**Which pressure gives SiSnPb2Sb4 (I-4) the wanted volume per atom**

For SiSnPb2Sb4 (I-4), we vary the pressure and calculate the volume per atom with TM in VASP until it meets 25.247 Å³, within 0.090 Å³. For this question, the workflow performs runs at 0, 1.5, 3 and 4.5 GPa and at no intermediate setting.

We start at 0 GPa and obtain 26.996 Å³. The value so far is too high. Since pressure lowers the volume per atom, the search moves to 3 GPa, which gives 25.804 Å³. A straight line through the two latest results meets the target near 4.4 GPa, so the next run uses 4.5 GPa and returns 25.283 Å³. The target of 25.247 Å³ is met within the tolerance, so no further run is needed.